Calculations with PET-OMat-S in UPET 0.3.1 are used to determine the biaxial strain in the (100) plane at which the mean nearest-neighbour distance of WMo2TeO12 (P4) equals 1.8645 Å, within a tolerance of 0.0005 Å. Each run must use one of the following settings: -2.25, -1.5, -0.75 and 0 %.

At 0 %, the calculation yields 1.8667 Å.

Because the current value is too high and stretching a crystal usually moves its atoms apart, the setting is moved accordingly. The run at -0.75 % gives 1.8646 Å.

This agrees with the target of 1.8645 Å within the tolerance, which concludes the search after two runs.